## Searching oxygen-doped crystals for a target substitution energy

The question is which of 9 oxygen-doped crystals reaches a substitution energy of -1.767 eV, within 0.060 eV. I compute the candidates one by one with PBEsol in VASP.

I list below the distance to the site's neighbours of each candidate, as known from earlier calculations.

```json
[
  {"candidate": "AlB5N6", "crystal structure": "R3", "defect": "O-doped, cell of 48 atoms", "mean distance to neighbours (Å)": 1.5723},
  {"candidate": "HfTiCN", "crystal structure": "P4mm", "defect": "O-doped, cell of 32 atoms", "mean distance to neighbours (Å)": 2.2681},
  {"candidate": "Al4PN3", "crystal structure": "Pm", "defect": "O-doped, cell of 32 atoms", "mean distance to neighbours (Å)": 1.9807},
  {"candidate": "BaIr2B2", "crystal structure": "I4/mmm", "defect": "O-doped, cell of 25 atoms", "mean distance to neighbours (Å)": 2.3782},
  {"candidate": "AlGa2InP4", "crystal structure": "P-4m2", "defect": "O-doped, cell of 32 atoms", "mean distance to neighbours (Å)": 2.1749},
  {"candidate": "ZrTaCN", "crystal structure": "P4/mmm", "defect": "O-doped, cell of 32 atoms", "mean distance to neighbours (Å)": 2.3382},
  {"candidate": "GaInN2", "crystal structure": "R3m", "defect": "O-doped, cell of 28 atoms", "mean distance to neighbours (Å)": 2.1223},
  {"candidate": "MoN", "crystal structure": "P6_3mc", "defect": "O-doped, cell of 32 atoms", "mean distance to neighbours (Å)": 2.2254},
  {"candidate": "ZrHf2TiN4", "crystal structure": "Pmmm", "defect": "O-doped, cell of 32 atoms", "mean distance to neighbours (Å)": 2.3115}
]
```

I chose candidates with this in mind: among oxygen-doped crystals, earlier results show that the substitution energy is mostly lower where the distance to the site's neighbours is larger.

1. Starting with O-doped AlB5N6, I obtain a substitution energy of 1.270 eV.
2. Since the value is above the target, I choose O-doped MoN, whose distance to the site's neighbours is larger at 2.2254 Å. Its result is -1.045 eV.
3. To bring the value down, I pick O-doped BaIr2B2, with a larger distance to the site's neighbours (2.3782 Å), and get -2.796 eV.
4. Drawing a straight line through the last two results, I expect the target at a distance to the site's neighbours of about 2.2884 Å. O-doped HfTiCN, with 2.2681 Å, is nearest and gives -1.729 eV.

So this crystal is the one I was looking for, found after four runs.